The target is a minimum direct gap of 2.04 eV for PbF4 (I4/mmm), with an accepted deviation of 0.01 eV. The required pressure is found from a series of PBE+D3(BJ) calculations in Quantum ESPRESSO. The available settings are limited to 0, 2, 4 and 8 GPa, and no runs are possible at other values.

The first run is made at 0 GPa and gives 2.13 eV. The first run was made at the extreme setting of the range, and the value obtained there was too high. Only settings on one side remain, so 2 GPa is run next. It gives 2.07 eV. The direction of the last step was correct, but its size was too small. A further step to 8 GPa gives 2.00 eV. A linear estimate places the target at about 4.6 GPa. Since 4 GPa is the nearest setting available, the next run is made there, with a result of 2.04 eV. The search therefore ends, the target of 2.04 eV having been reached within the tolerance after four runs.

The runs are summarized in the following table in chronological order.

```
pressure (GPa),minimum direct gap (eV)
0,2.13
2,2.07
8,2.00
4,2.04
```